Our target is a density of states near the Fermi level of 0.510 states/eV per atom, within 0.040 states/eV per atom, among 13 crystals that contain manganese. The density of states near the Fermi level is calculated one crystal at a time with r2SCAN in GPAW 26.7.0. From earlier calculations we already know the volume per atom of each candidate:

```
candidate,structure,volume per atom (Å³)
MnGaPt2,Heusler,14.880
MnSi2,I4/mcm,12.332
MnGaPd2,Heusler,14.689
MnFe3,P-6m2,10.091
VMn,CsCl type,11.773
MnNi2Sb,Heusler,13.719
MnSi,CsCl type,10.667
MnSi2,fluorite,14.168
MnFeAs,P-62m,13.207
MnFeNi,P3m1,10.338
MnAlCu2,Heusler,13.007
MnS,rock salt,17.836
MnGaNi2,Heusler,12.053
```

The choice is guided by earlier results for crystals that contain manganese, in which those with a larger volume per atom mostly have a lower density of states near the Fermi level.

First up is MnGaNi2, with a density of states near the Fermi level of 0.703 states/eV per atom. That is too high, so next we take a crystal with a larger volume per atom: MnAlCu2, whose volume per atom is 13.007 Å³. It gives 0.310 states/eV per atom. A straight line through the last two results puts the target at a volume per atom of about 12.522 Å³. Of those left, MnSi2 (I4/mcm) comes nearest (12.332 Å³), and it gives 0.497 states/eV per atom. That matches 0.510 states/eV per atom within the tolerance, so this crystal is our answer.